Goal: among 12 crystals with the zinc-blende structure, one with an elastic constant C11 of 256.19 GPa, within 9.00 GPa. The elastic constant C11 is calculated per candidate with PET-OMAD-S+D3(BJ) in UPET 0.3.1. Known values of the volume per atom from earlier calculations are given for all candidates in the table below.

```
candidate  volume per atom (Å³)
CuBr                      21.02
GaSb                      27.49
CdSe                      27.26
InP                       24.69
AlN                       10.31
CuCl                      17.86
BAs                       13.31
InAs                      27.39
BN                         5.79
GaP                       19.55
AlP                       19.96
GaAs                      22.00
```

Within crystals with the zinc-blende structure, earlier results show that the elastic constant C11 is mostly lower when the volume per atom is larger. Candidates are chosen with this in mind.

First we calculate CuBr: the elastic constant C11 is 66.65 GPa. The result falls short of the target. We pick a crystal with a smaller volume per atom, AlN at 10.31 Å³, and obtain 289.11 GPa. The last two results, joined by a straight line, point to a volume per atom near 11.89 Å³. Running BAs, whose volume per atom of 13.31 Å³ is the nearest among those left, gives 251.58 GPa. This crystal is the one that was looked for, and the search ends.